Search over biaxial strain in the (001) plane for a target density of W4Te7Se (Pm)

At which biaxial strain in the (001) plane does the density of W4Te7Se (Pm) reach 10.00 g/cm³, within 0.03 g/cm³? LDA calculations in SIESTA are used to find out. No settings other than -3, -1.5, 0, +1.5 and +3 % can be run.

The search begins at 0 %, with a result of 9.88 g/cm³.

The search moves to -3 %, because the value is too low and stretching a crystal usually lowers its density. The result there is 10.15 g/cm³.

A linear estimate from the last two points gives about -1.3 %. The closest setting available, -1.5 %, gives 9.98 g/cm³.

This meets the target within the tolerance, which ends the search.